## Looking for the biaxial strain in the (001) plane that gives SiGeSn2 (P-4m2) the wanted density

Looking for the biaxial strain in the (001) plane that puts the density of SiGeSn2 (P-4m2) at 4.97 g/cm³ to within 0.01 g/cm³, using r2SCAN calculations in GPAW 26.7.0. The available settings are limited to 0, +1.2, +2.4 and +3.6 %, and the answer must be sought among these.

We started at +3.6 % and got 4.84 g/cm³. +1.2 % is the next setting to try, since the current value is too low and stretching a crystal usually lowers its density. It comes out at 4.97 g/cm³. Close enough to 4.97 g/cm³, so we're done.